# Finding the biaxial strain in the (0001) plane that gives SnC (P6_3mc) a chosen mean nearest-neighbour distance

In this part I wanted to find out at which biaxial strain in the (0001) plane the mean nearest-neighbour distance of SnC (P6_3mc) reaches 2.185 Å, within 0.001 Å. To answer this I ran calculations with PBEsol in GPAW 26.7.0. Runs were possible only at 0, +1, +2 and +3 %, so I had to choose from these values.

I began with a run at +3 %, which gave 2.188 Å. Because stretching a crystal usually moves its atoms apart, and my value was too high, I tried +1 % next and obtained 2.182 Å. The straight line through the two most recent points meets the target at about +2.0 %, so I chose +2 % as the nearest possible setting. This gave 2.185 Å. Because this result is within the tolerance of the target, I did not need any further runs.

For reference, the table gives each of these runs in the sequence I ran them.

```
strain (%)  mean nearest-neighbour distance (Å)
3                                         2.188
1                                         2.182
2                                         2.185
```